This section searches 14 crystals that contain sulfur for a mean nearest-neighbour distance of 2.449 Å, with a tolerance of 0.030 Å. We compute the mean nearest-neighbour distance of one candidate after another with HSE06 in the unnamed plane-wave code.

Each candidate comes with a known mean atomic mass, listed here.

| candidate | structure | mean atomic mass (u) |
|---|---|---|
| GaAg2BSe3S | P1 | 70.7 |
| Mg2ZnSe2S | Cmc2_1 | 50.7 |
| AlGa2Cu3S6 | C2/m | 45.8 |
| AlAgS2 | P3m1 | 49.7 |
| CdS | R3m | 72.2 |
| ZnCu2SiS4 | Pmn2_1 | 43.6 |
| Hg4SeS3 | Pmm2 | 122.2 |
| La3Sb2S | P-3m1 | 115.4 |
| MgPb2SeS2 | P-3m1 | 97.0 |
| GaAuS2 | I-42d | 82.7 |
| PbS | zinc blende | 119.6 |
| ZnGeS3 | R-3 | 46.8 |
| AlAgSeS | I2_12_12_1 | 61.5 |
| Y4Cu4Se3SO4 | I4mm | 58.9 |

Within crystals that contain sulfur, a crystal with a higher mean atomic mass mostly also has a larger mean nearest-neighbour distance, according to earlier results. The choice of the next candidate rests on this.

1. The first candidate is MgPb2SeS2, and its mean nearest-neighbour distance comes out as 2.855 Å.
2. Too high a value calls for a lower mean atomic mass. With 50.7 u, Mg2ZnSe2S fits, and its calculation yields 2.430 Å.

This crystal matches the target 2.449 Å and ends the search after two runs.